Goal: a maximum zone-centre phonon frequency without LO shift of 216.9 cm⁻¹ (tolerance 5.0 cm⁻¹) among 12 crystals of space group P422. Method: MACE-MPA-0 in MACE, one candidate per run.

I start from the bulk modulus of the candidates, which earlier calculations have already determined. The values are listed below.

| candidate | bulk modulus (GPa) |
|---|---|
| ZrWTe8 | 38 |
| HfWSe8 | 43 |
| Mn2In8CuAg | 53 |
| CoNiW8Si2 | 319 |
| TaNbTe8 | 42 |
| HfWS8 | 52 |
| TiWTe8 | 37 |
| HfWTe8 | 36 |
| TaNbSe8 | 51 |
| TaNbS8 | 54 |
| Mn2In8NiCu | 57 |
| Mn2ZnIn8Cu | 52 |

Earlier results for crystals of space group P422 link the two properties: a higher bulk modulus mostly means a higher maximum zone-centre phonon frequency without LO shift. I pick the candidate accordingly. I started with HfWSe8 and obtained 197.6 cm⁻¹. The result is below the target. Next came TaNbS8, with a higher bulk modulus of 54 GPa, which gave 276.0 cm⁻¹. To bring the value down, I picked TaNbSe8, with a lower bulk modulus (51 GPa), and got 213.6 cm⁻¹. That matches the target of 216.9 cm⁻¹ within the tolerance, so this is the crystal I was after.